The question is at what pressure the lattice parameter b of ZrSiO4 (Cmmm) reaches 6.55 Å, to within 0.01 Å. It is answered by calculations with PBE in VASP 6.6.1. Runs can only be done at 0, 3, 6 and 12 GPa. Nothing in between is available.

We begin at 12 GPa, which gives 6.49 Å.
Current result too low. Physically, pressure usually shortens the lattice parameters. That points towards 6 GPa, which returns 6.55 Å.
That is near enough to 6.55 Å. Search finished after two runs.